The question is at which share of Sn replaced by In the lattice parameter c of SiSn2Pb (Pmm2) reaches 6.675 Å, within 0.010 Å. This is answered by calculations with PET-OMat-S in UPET. Runs can only be performed at the following settings: 0, 6.25, 12.5 and 25 %.

The first run, at 6.25 %, gives 6.617 Å. Because the value lies below the target and the direction is unknown after one run, a run at 12.5 % followed. It gives 6.681 Å. With this, the tolerance is satisfied and the search was stopped. If the runs are interpolated, exactly 6.675 Å corresponds to about 11.91 %.